The target was a lattice parameter a of 3.11 Å, within 0.01 Å, for ZnGeN2 (R3m), to be reached by choosing the pressure. The calculations were done with PBEsol in GPAW. No runs were possible at settings other than 0, 5, 10 and 15 GPa.

The starting point was 0 GPa, where the value came out as 3.19 Å.

At this point the result was too high. It is known that pressure usually shortens the lattice parameters, so the search moved to 10 GPa. This gave 3.13 Å.

The straight line through the two latest points met the target at about 13.3 GPa. At 15 GPa, the nearest available setting, the result was 3.11 Å.

Since this lay within the tolerance, the search was complete.

The table below gives the full list of runs described above, ordered as they were made.

| pressure (GPa) | a (Å) |
|---|---|
| 0 | 3.19 |
| 10 | 3.13 |
| 15 | 3.11 |